For Si (diamond), the shear strain between [110] and [001] is sought at which the mean nearest-neighbour distance comes to 2.3461 Å (within 0.0008 Å). The runs use PBEsol in Quantum ESPRESSO. The accessible settings are limited to 0, +1.12, +2.25 and +3.38 %.

Starting at 0 %, the result is 2.3522 Å. An extreme setting was tried first, and its value is too high. The search therefore moves to the remaining side, starting with +1.12 %, which yields 2.3466 Å. The target 2.3461 Å is met within the tolerance, and the search ends.